## What biaxial strain in the (001) plane gives MgZn2CdO4 (Pm) the wanted strain normal to the plane

Target for MgZn2CdO4 (Pm): a strain normal to the plane of 1.0 %, within 0.2 %. I vary the biaxial strain in the (001) plane and calculate each setting with PBE in VASP 6.6.1. Runs are possible at -1.6, -0.8, +0.8 and +1.6 % only, so I have to work with those points.

I start at -1.6 %, which gives 1.8 %. The value so far is too high. Since a crystal that is stretched in a plane usually gets thinner across it, I moved to -0.8 %, which gives 0.9 %. That is within the tolerance, so I stop here after two runs.